**Finding the biaxial strain in the (010) plane that gives SiGe4 (Imma) a target density**

We search for the biaxial strain in the (010) plane that brings the density of SiGe4 (Imma) to 4.607 g/cm³ ± 0.008 g/cm³. All runs use SevenNet-l3i5 in SevenNet. Runs are possible only at -3, -2, -1 and 0 %.

A first calculation at -1 % yields 4.663 g/cm³.

The current result is too high. It is known that stretching a crystal usually lowers its density. This points to 0 %, which gives 4.608 g/cm³.

This lies within the tolerance. The search stops here, after two runs.